**The biaxial strain in the (100) plane that gives HfNbV2O8 (C2/m) a chosen mean nearest-neighbour distance**

The question here is at which biaxial strain in the (100) plane the mean nearest-neighbour distance of HfNbV2O8 (C2/m) reaches 1.982 Å, within 0.001 Å. It is answered with PBE calculations in VASP 6.6.1. For this question the available runs cover -1.2, 0, +1.2 and +2.4 % only.

Starting at 0 %, the calculation gives 1.990 Å.

The value so far is too high, and since stretching a crystal usually moves its atoms apart, the next setting to try is −1.2 %, which gives 1.982 Å.

This meets the target of 1.982 Å within the tolerance, and the search is complete.